The question is this. Which of 12 crystals that contain beryllium has an effective hole mass of 0.15 mₑ, within 0.02 mₑ? The effective hole mass is calculated for one candidate at a time, with PBEsol in the unnamed plane-wave code. For each candidate, the band gap has already been calculated. We collect these values here.

```
candidate    structure  band gap (eV)
BeAg2SnS4          I-4            0.8
Be2SiSnP4          I-4            0.8
Be2GeSnAs4         I-4            0.6
MgBe3SeS3          R3m            1.4
ZnBeS2             R3m            2.7
Li2BeSnS4          I-4            2.5
BeAl2SiAs4       I-42m            1.1
MgBeGe2As4         I-4            0.5
Zn2BeSe2S         P3m1            1.9
Mg3Be2CdTe6         Cm            2.1
BeCd2Se3          P3m1            0.9
ZnBeGe2N4          I-4            2.4
```

Earlier results for crystals that contain beryllium show a pattern. Those with a larger band gap mostly have a larger effective hole mass. This guides the choice of candidates.

1. A first calculation, for Be2SiSnP4, gives an effective hole mass of 0.26 mₑ.
2. Too high. We move to a smaller band gap and select MgBeGe2As4, with 0.5 eV. There the value is 0.16 mₑ.

With this result the target is met. The search ends here.